# Searching crystals that contain germanium for a given band gap

Which of 9 crystals that contain germanium has a band gap of 2.98 eV, within 0.20 eV? The band gap is calculated for one candidate at a time, with HSE06@PBE in GPAW. The structures used here come from an earlier relaxation with r2SCAN. For every candidate, the mean atomic mass is known in advance and given below.

```
candidate	mean atomic mass (u)
Ge2PbTe3 (Immm)	122.5
ZrHfSiGeO8 (I-4)	41.5
Zn3SiGe2C3S3 (P31c)	41.8
La6Ag2SiGeS14 (P3)	66.6
Ga8GeSnO16 (P-1)	38.7
Si4GeSn2PbO16 (Cm)	36.9
Ge3N4 (P31c)	39.1
Al4GeO8 (C2/m)	23.7
Hg2GeSe4 (I-4)	112.8
```

Earlier results for crystals that contain germanium show that those with a higher mean atomic mass mostly have a smaller band gap. This guides the choice of candidates. The search begins with Ge2PbTe3. Its band gap is 0.82 eV. Too low. A lower mean atomic mass should help, so La6Ag2SiGeS14 (66.6 u) comes next and yields 3.08 eV. With this result, the search has found its crystal after two runs.